**Picking a crystal by effective hole mass among crystals of four elements**

Among 9 crystals of four elements, I looked for one with an effective hole mass of 0.467 mₑ, give or take 0.070 mₑ. Each candidate was calculated separately with PBE+rVV10L in VASP 6.6.1. The crystal structures were relaxed beforehand with a different method, PBEsol. For each candidate, the minimum direct gap is already available from earlier calculations:

```
candidate   structure  minimum direct gap (eV)
ZnCd5Se3S3       P3m1                     0.62
Cd2SiGeO6         R-3                     1.86
In2SiGeO7          Cm                     2.58
Li2ZrMoO6          R3                     2.77
Zn2GaCuS4       I-42m                     1.35
CdPbSeS           R3m                     1.55
MgCd5Se3S3       P3m1                     0.74
MgInS2I          P2/m                     1.38
Cd2WGeO6           R3                     1.56
```

Looking at earlier results for crystals of four elements, those with a larger minimum direct gap tend to have a larger effective hole mass. I used that to pick candidates.

1. The first candidate is CdPbSeS, and its effective hole mass comes out at 0.776 mₑ.
2. That's too high, so next is a crystal with a smaller minimum direct gap: Zn2GaCuS4, at 1.35 eV. It gives 0.426 mₑ.

This crystal fits 0.467 mₑ, which means the search is over after two runs.